The candidates are 9 crystals that contain arsenic. The goal is a density of 4.06 g/cm³, within 0.10 g/cm³. Each candidate is calculated separately with LDA in ABINIT 10.8.3.

The following table lists the mean atomic mass of the candidates, which is already known.

| candidate | mean atomic mass (u) |
|---|---|
| In4AsP3 (P-43m) | 78.4 |
| KZnAs (P6_3/mmc) | 59.8 |
| CaPd2As2 (I4/mmm) | 80.6 |
| MgSiAs2 (I-42d) | 50.6 |
| SrRu2As2 (I4/mmm) | 87.9 |
| Al2AsP (P-4m2) | 40.0 |
| Ga4SbAs3 (P-43m) | 78.2 |
| LiBeAs (P4/nmm) | 30.3 |
| In3As2P (I-4m2) | 87.5 |

Earlier results for crystals that contain arsenic show that those with a higher mean atomic mass mostly have a higher density. This guides the choice of candidates.

The search begins with CaPd2As2, which gives a density of 7.44 g/cm³. This result is too high. The next candidate therefore has a lower mean atomic mass. It is Al2AsP, with a mean atomic mass of 40.0 u. Its result is 3.15 g/cm³. A linear estimate from the last two results points to a mean atomic mass of about 48.6 u. The closest remaining candidate is MgSiAs2, with 50.6 u. Its result is 3.70 g/cm³. A straight line through the last two results puts the target at a mean atomic mass of about 57.5 u. Among the remaining candidates, KZnAs comes nearest, at 59.8 u. It gives 4.07 g/cm³. Its result matches the target of 4.06 g/cm³ within the tolerance. This crystal is the one sought.